**Which pressure gives LaAlO3 (cubic perovskite) the wanted volume per atom**

For LaAlO3 (cubic perovskite), the pressure is sought that brings the volume per atom to 10.25 Å³, within 0.03 Å³, using PBEsol+D3 calculations in SIESTA 5.4.2. No setting other than 0, 3, 6, 9 and 12 GPa can be run.

Starting at 6 GPa, the value is 10.38 Å³. The current value is too high, and pressure lowers the volume per atom. This points to 12 GPa as the next setting. It gives 10.14 Å³. Drawing a straight line through the last two points puts the target near 9.3 GPa. At 9 GPa, the nearest available setting, the value is 10.26 Å³. That result meets the target of 10.25 Å³ within the tolerance. The search stops after three runs.